This entry seeks the pressure at which KScPb2O6 (Amm2) has a lattice parameter b of 5.8973 Å. A deviation of 0.0080 Å is accepted. The runs use PET-OMat-S in UPET. Runs are available only at the following settings: 0, 4, 8 and 12 GPa.

Run one is at 0 GPa. It gives 5.9612 Å. It is known that pressure usually shortens the lattice parameters. The value reached so far is too high. The next run therefore uses 8 GPa. Its result is 5.8408 Å. A straight line through the last two runs reaches the target at about 4.2 GPa. The nearest available setting is 4 GPa. It gives 5.8990 Å. This value counts as a match for the target of 5.8973 Å. The search ends here.